The question was which of 13 crystals of two elements has a Young's modulus of 150 GPa, within 5 GPa. The Young's modulus had to be calculated with LDA in GPAW 26.7.0 for one candidate at a time.

As a starting point, here are the volumes per atom of the candidates from earlier calculations.

| candidate | structure | volume per atom (Å³) |
|---|---|---|
| GeC | rock salt | 10.012 |
| ZnO | wurtzite | 11.223 |
| LaAs | rock salt | 27.903 |
| ZnAu | CsCl type | 14.912 |
| BP | P-6m2 | 15.459 |
| CeTe | rock salt | 29.543 |
| ZnSe | zinc blende | 21.493 |
| TiGe | rock salt | 16.320 |
| WS2 | P6_3/mmc | 17.099 |
| FeRh | CsCl type | 12.647 |
| YZn | CsCl type | 20.909 |
| PbSe | rock salt | 27.422 |
| YNi2 | cubic Laves | 14.174 |

Among crystals of two elements, a larger volume per atom has mostly gone together with a lower Young's modulus in earlier results, and this guided the search. Starting with ZnSe, I obtained a Young's modulus of 83 GPa. Since this falls short of the target, I turned to a crystal with a smaller volume per atom, namely ZnAu (14.912 Å³), and obtained 77 GPa. This went against the rule of thumb: with ZnAu, the value moved further from the target. Evidently the volume per atom is not the only factor, and I continued. As the value was too low, I moved to GeC, whose volume per atom of 10.012 Å³ is smaller. It gave 307 GPa. The last two results, taken on a straight line, point to a volume per atom of about 13.357 Å³. With 12.647 Å³, FeRh comes nearest of the remaining candidates, and its result was 209 GPa. A linear estimate from the last two results gives a volume per atom of about 14.233 Å³. The closest remaining candidate is YNi2, with 14.174 Å³, which gave 152 GPa. That result identifies the crystal I was looking for, and no further candidates were examined.